## A search among crystals of space group I4/mcm for a prescribed maximum zone-centre phonon frequency without LO shift

For 10 crystals of space group I4/mcm, the maximum zone-centre phonon frequency without LO shift is computed candidate by candidate with PBEsol in the unnamed plane-wave code until one reaches 515.49 cm⁻¹ within 9.00 cm⁻¹.

For each candidate, the bulk modulus is available from earlier calculations and is given in the table below.

```
candidate  bulk modulus (GPa)
Al5Ni                     102
Hf2Co                     143
In2Co                      53
GaInTe2                    29
V2Co                      225
In2Rh                      94
Th2Cu                      82
Al5Pt                     110
Mn2P                      267
RuSn2                     137
```

The selection is guided by earlier results for crystals of space group I4/mcm: in these, bulk modulus and maximum zone-centre phonon frequency without LO shift mostly increase together.

The first candidate, Th2Cu, gives a maximum zone-centre phonon frequency without LO shift of 145.65 cm⁻¹.

The value falls short of the target. Mn2P, whose bulk modulus is higher at 267 GPa, is calculated next. It gives 512.36 cm⁻¹.

With this result, the crystal matching the target of 515.49 cm⁻¹ is found.